Among 14 crystals that contain gallium, the search looks for an elastic constant C33 of 269 GPa, within 7 GPa. Each candidate receives its own calculation with PBEsol in VASP 6.6.1.

The table below lists the mean nearest-neighbour distance for each candidate, taken from earlier calculations.

```
candidate            mean nearest-neighbour distance (Å)
AlGaHgO4 (R3m)                                      1.96
NbGaC2 (P6_3mc)                                     2.02
Ga4InN5 (I-4)                                       1.97
GaAl3As4 (I-42m)                                    2.46
Ga2SbP (I-42d)                                      2.44
Sc2AlGaSe6 (R3)                                     2.57
GaCuSe2 (P6_3/mmc)                                  2.32
Ga2In3P5 (I-4m2)                                    2.46
Ga4SbAs3 (P6_3mc)                                   2.48
GaInB2N4 (I-4)                                      1.71
AlGa3P3N (R3m)                                      2.13
GaInSb2 (R3m)                                       2.69
SrLiGaP2 (I-4m2)                                    2.60
Al2Ga2Sb3As (P-4m2)                                 2.60
```

Earlier results for crystals that contain gallium show that those with a larger mean nearest-neighbour distance mostly have a lower elastic constant C33. This guides the choice of candidates.

Starting with Ga4SbAs3, the search obtains 139 GPa. Too low. A candidate with a smaller mean nearest-neighbour distance follows, namely NbGaC2 at 2.02 Å, and yields 273 GPa. This crystal meets the target of 269 GPa, so no further candidate follows.